We seek, among 9 crystals of four elements, one with a band gap of 2.4 eV (tolerance 0.2 eV). Candidates are calculated one by one with vdW-DF-C09 in SIESTA 5.4.2. Before these calculations, the structures were relaxed with r2SCAN.

The mean atomic mass, already known for each candidate, is listed below.

```
candidate           mean atomic mass (u)
Ba2ZrRuO6 (P4/mmm)                 56.29
AlGaBN3 (P3m1)                     24.92
CaHfAl2O6 (R32)                    36.85
Sc4Sb2AsP (P2/m)                   66.16
In8Sb3As2P3 (Pm)                   95.41
MgHfAl2O6 (R32)                    35.28
ZrTiSi2Ge2 (C2)                    56.75
Ba2SrTi3O9 (P-3m1)                 43.32
ZrTiPd2Si4 (Pm)                    58.03
```

Earlier results suggest that, for crystals of four elements, a higher mean atomic mass usually comes with a smaller band gap, so we choose accordingly.

We begin with Sc4Sb2AsP, which gives 0.0 eV. The result is too low, so a crystal with a lower mean atomic mass comes next: CaHfAl2O6, with a mean atomic mass of 36.85 u. It gives 4.0 eV. A linear estimate from the last two results gives a mean atomic mass of roughly 48.57 u. The closest remaining candidate is Ba2SrTi3O9, at 43.32 u, which gives 1.8 eV. Result: no crystal found. On the evidence so far and the rule behind the search, the mean atomic mass of the crystal sought is expected to lie between 36.85 u and 43.32 u. The remaining candidates all fall outside this range. For reference, the closest value was 1.8 eV, obtained for Ba2SrTi3O9.